From 11 sheets that contain hafnium, find one with an ionisation energy of 5.47 eV, to within 0.10 eV. Candidates are calculated singly with PBE+D3(BJ) in VASP 6.6.1.

Given data: the mean nearest-neighbour distance of every candidate, taken from earlier calculations.

| candidate | form | mean nearest-neighbour distance (Å) |
|---|---|---|
| HfBrN | 2 layers | 2.3274 |
| Hf3SeS5 | single layer | 2.5537 |
| ZrHfSe2S2 | 3 layers | 2.5826 |
| Hf2SnS6 | 2 layers | 2.5244 |
| Hf2TiS6 | 2 layers | 2.4727 |
| ZrHfO4 | single layer | 2.1033 |
| Zr3HfSe8 | 2 layers | 2.5957 |
| HfPtS4 | 3 layers | 2.4314 |
| Hf4TiSe10 | single layer | 2.6337 |
| HfPt3Se8 | single layer | 2.5358 |
| HfO2 | 3 layers | 2.0993 |

For sheets that contain hafnium, earlier results suggest that a larger mean nearest-neighbour distance mostly comes with a lower ionisation energy. The candidates are picked with this in mind.

For ZrHfSe2S2, the first candidate, the calculation gives 5.73 eV. Above the target: a larger mean nearest-neighbour distance is needed, and Hf4TiSe10, at 2.6337 Å, gives 5.33 eV. A straight line through the last two results puts the target at a mean nearest-neighbour distance of about 2.6158 Å. Of the crystals left, Zr3HfSe8 comes nearest (2.5957 Å) and gives 5.50 eV. Since this result meets the target within the tolerance, this crystal is the answer.